I go through 16 crystals that contain calcium one by one, calculating the effective hole mass with PBE+D3 in CP2K 2026.2, until one is within 0.07 mₑ of 0.28 mₑ. For each candidate the band gap is already known from earlier calculations, as follows.

```
candidate       structure  band gap (eV)
Ba3CaMg2B3O9F3         R3          3.974
SrCaI2F2             R-3m          3.360
CaGaGeH              P3m1          0.438
Ca4Te3Se            P-4m2          2.346
SrCaO2              P-6m2          3.075
CaMgCl4              C2/m          4.639
CaMg2N2             P-3m1          1.919
Ca5Te4O            I4/mmm          1.228
CaS             rock salt          2.571
CaLi4Se2I2         P4/mmm          2.461
CaZnSn2O4            I4mm          1.569
CaMg2Sb2            P-3m1          0.831
Ca5Se4O            I4/mmm          1.923
CaO             rock salt          3.634
CaF2             fluorite          7.165
SrCa2SnF8            P4mm          3.751
```

In earlier results for crystals that contain calcium, band gaps and effective hole masses mostly rise together, a larger band gap with a larger effective hole mass. That guides which candidate I try.

1. First candidate: SrCaO2. Its effective hole mass comes out as 0.79 mₑ.
2. Too high, so next a crystal with a smaller band gap: CaLi4Se2I2, at 2.461 eV. It gives 0.60 mₑ.
3. A straight line through the last two results puts the target at a band gap of about 1.427 eV. Of the candidates left, CaZnSn2O4 is nearest (1.569 eV), and it gives 1.66 mₑ.
4. Against the rule of thumb, CaZnSn2O4 takes me further from the target. The band gap alone does not decide it, and I go on. Since the value is too high, I pick CaGaGeH, whose band gap is smaller at 0.438 eV. Result: 0.14 mₑ.
5. Drawing a straight line through the last two points, I expect the target near a band gap of 0.542 eV. I take CaMg2Sb2 (0.831 eV) and get 0.19 mₑ.
6. Since the value is too low, I pick Ca5Te4O, whose band gap is larger at 1.228 eV. Result: 0.32 mₑ.

That is the one. I stop here.